How the density of GePbSe3 (P3m1) depends on biaxial strain in the (0001) plane: status of the search

My target is a density of 6.68 g/cm³ for GePbSe3 (P3m1), with a tolerance of 0.02 g/cm³. I vary the biaxial strain in the (0001) plane and calculate each setting with rVV10 in the unnamed code. I can only run calculations at the following settings: -3, -1.5, 0, +1.5 and +3 %.

I started at 0 %, which gives 6.56 g/cm³. The value so far was too low. Since stretching a crystal usually lowers its density, I moved to -1.5 %, on the side this points to, and obtained 6.63 g/cm³. From a straight line through the two most recent points, the target should be near -2.6 %. Running at -3 %, the closest available setting, gives 6.69 g/cm³. This meets the target within the tolerance, so I concluded the search after three runs.

I have collected every run mentioned above in the following table, in the order in which I made them.

```
strain (%)  density (g/cm³)
0                      6.56
-1.5                   6.63
-3                     6.69
```